Among 10 crystals that contain cadmium, I searched for one whose elastic constant C33 is 118.2 GPa to within 2.0 GPa. Each candidate was calculated separately with PET-OMat-S in UPET. The table below gives the volume per atom of each candidate, taken from earlier calculations.

<table>
<tr><th>candidate</th><th>structure</th><th>volume per atom (Å³)</th></tr>
<tr><td>CdGeN2</td><td>P3m1</td><td>14.03</td></tr>
<tr><td>SrGa2CdPd</td><td>P4/nmm</td><td>22.48</td></tr>
<tr><td>HgCdSe2</td><td>P-4m2</td><td>30.37</td></tr>
<tr><td>CdTe</td><td>wurtzite</td><td>36.37</td></tr>
<tr><td>Mg3Cd3TeS5</td><td>P3m1</td><td>26.09</td></tr>
<tr><td>Cd3CoAgAu3</td><td>P4mm</td><td>18.11</td></tr>
<tr><td>Be4CdSe5</td><td>I-4m2</td><td>19.48</td></tr>
<tr><td>Be2Cd3TeS4</td><td>I-4m2</td><td>22.51</td></tr>
<tr><td>MgCd7Se8</td><td>P3m1</td><td>29.53</td></tr>
<tr><td>Mg4CdSe3S2</td><td>I-4m2</td><td>25.89</td></tr>
</table>

To choose among the candidates, I rely on earlier results for crystals that contain cadmium, which show that those with a larger volume per atom mostly have a lower elastic constant C33. Starting candidate: SrGa2CdPd, result 79.6 GPa. The result is below the target. Next came Cd3CoAgAu3, with a smaller volume per atom of 18.11 Å³, which gave 118.6 GPa. With this result inside the tolerance, I have found the crystal, after two runs.